# Finding a target elastic constant C12 among crystals of space group P-3m1

My aim was to find a crystal among 8 crystals of space group P-3m1 with an elastic constant C12 of 126.1 GPa, allowing a deviation of 5.0 GPa. Each candidate was calculated separately with PBEsol in VASP. From earlier calculations, I already knew the mean nearest-neighbour distance of each candidate. These values are listed here:

```
candidate  mean nearest-neighbour distance (Å)
Lu2InN3                                 2.3379
CsRbCl2                                 3.3309
BaZrP2O8                                1.6954
Zr3C2                                   2.2687
BaCd2As2                                2.8426
CoCu                                    2.4299
BaSi2                                   2.7021
HfMo2C3                                 2.1899
```

My choice was guided by a trend in earlier results for crystals of space group P-3m1: those with a larger mean nearest-neighbour distance mostly have a lower elastic constant C12. My first calculation was for CsRbCl2, with a result of 12.0 GPa. This was too low, so I chose a crystal with a smaller mean nearest-neighbour distance next: CoCu, whose mean nearest-neighbour distance is 2.4299 Å. It gave 160.6 GPa. A straight line through the last two results puts the target at a mean nearest-neighbour distance of about 2.6391 Å. Of the candidates left, BaSi2 (2.7021 Å) comes nearest, and it gave 37.7 GPa. In the end, the search gave no crystal in the range I needed. My results and the search rule placed the wanted mean nearest-neighbour distance between 2.4299 Å and 2.7021 Å, and none of the candidates still open to me has a value there. The nearest result I obtained belongs to CoCu, with 160.6 GPa.